# Search among crystals that contain lead for a target band gap

We searched 10 crystals that contain lead for one with a band gap of 2.8 eV (within 0.1 eV). Candidates were calculated one after another with HSE06 in the unnamed code. Structure relaxation had been done in advance, with r2SCAN. The candidates and their already known mean atomic masses were as follows.

```
candidate                  mean atomic mass (u)
Li2PbF6 (P321)                               37
La2ZrPbO6 (R32)                              67
SiGe2Pb3 (P3m1)                             132
Ti2SnPbO6 (I4mm)                             52
SiPbO3 (cubic perovskite)                    57
Sc2ZrPbO6 (R32)                              48
PbTiO3 (P4mm)                                61
ZrFe2PbO6 (R32)                              51
ZrAl2PbO6 (R32)                              45
BaPb3 (R-3m)                                190
```

We used a trend from earlier results for crystals that contain lead: those with a higher mean atomic mass mostly have a smaller band gap.

First calculated was SiGe2Pb3, with a band gap of 0.0 eV. Since the result was too low, we chose Sc2ZrPbO6, with a lower mean atomic mass (48 u). Its result was 3.5 eV. A linear estimate gave about 65 u for the mean atomic mass. The closest candidate left was La2ZrPbO6, with 67 u, and it came out at 2.8 eV. La2ZrPbO6 gave 2.8 eV, which met the target. That was three runs in total.